Sought: the biaxial strain in the (001) plane at which HfSnPb2O6 (P4/m) has a volume per atom of 13.31 Å³, within 0.02 Å³. Calculated with PBEsol in VASP 6.6.1. Runs are possible only at the following settings: -2.25, -1.5, -0.75 and 0 %.

First run at 0 %: 13.57 Å³.
So far the result is too high, and because stretching a crystal usually gives it more volume, the search moves to −0.75 %: 13.44 Å³.
By a straight line through the last two runs, the target lies near −1.50 %. At −1.5 %, the nearest available setting, the result is 13.31 Å³.
This is within the tolerance. The search is complete after three runs.